Task: among 9 crystals of space group P3m1, identify one whose minimum direct gap is 1.63 eV to within 0.20 eV. The minimum direct gap is obtained with B3LYP calculations in PySCF, one crystal at a time. Structural relaxation had been carried out beforehand with PBE. The table gives the known mean atomic mass of each candidate.

| candidate | mean atomic mass (u) |
|---|---|
| In2AsP | 83.88 |
| AlB2AsP2 | 30.91 |
| HgSiAsN | 79.40 |
| Al2AsP | 39.96 |
| Ga2AsP | 61.34 |
| AlGa2AsP2 | 50.55 |
| AlBN2 | 16.45 |
| ScAlN2 | 24.99 |
| AlB2SbP2 | 38.72 |

Earlier results for crystals of space group P3m1 show that those with a higher mean atomic mass mostly have a smaller minimum direct gap. This guides the choice.

We begin with HgSiAsN, which gives 0.77 eV. The result is too low, so a crystal with a lower mean atomic mass comes next: Ga2AsP, with a mean atomic mass of 61.34 u. It gives 1.72 eV. This is the crystal we were looking for, so the search ends here.